## Finding the biaxial strain in the (001) plane that sets the strain normal to the plane of CuO (P4_2/mmc)

This search looks for the biaxial strain in the (001) plane at which CuO (P4_2/mmc) has a strain normal to the plane of −0.60 %, within 0.10 %. Each run uses PBE in VASP 6.6.1. Runs are available only at -1.5, -0.75, +0.75 and +1.5 %.

The search starts at −1.5 %. The result is 1.11 %. The last result was too high. The next setting was chosen on the side indicated by a known effect. That effect is that a crystal that is stretched in a plane usually gets thinner across it. With −0.75 %, the value is 0.55 %. A straight line through the last two results meets the target near +0.79 %. The run at +0.75 % gives −0.53 %. No further runs are needed. The tolerance is met.